At what pressure does the lattice parameter a of Ga3Co2Ir (P4/mmm) reach 2.899 Å, within 0.002 Å? Calculations with PBEsol in VASP answer this. Only 0, 3, 6 and 9 GPa are open to calculation.

We start at 0 GPa and get 2.925 Å. Current value: too high. Because pressure usually shortens the lattice parameters, we move to 6 GPa. Result: 2.898 Å. With 2.898 Å, the run at 6 GPa meets the target of 2.899 Å. In total, two runs were needed. Between the runs, interpolation gives about 5.78 GPa for exactly 2.899 Å.